The question is which strain along [110] under uniaxial stress gives NaF (rock salt) a volume per atom of 13.23 Å³, within a tolerance of 0.02 Å³. Each step is a calculation with MACE-MPA-0, carried out in MACE 0.3.16. Because runs can only be performed at -2, -1, 0, +1 and +2 %, the question comes down to choosing among these settings.

Starting at 0 %, the calculation returns 13.32 Å³.

It is known that stretching a crystal usually gives it more volume. Since the value found so far is too high, the search shifts accordingly to -2 %, where the result is 13.16 Å³.

A straight line through the last two runs reaches the target at about -1.1 %. The nearest available setting is -1 %, which gives 13.24 Å³.

The run at -1 % gives 13.24 Å³, close enough to 13.23 Å³. The search is complete.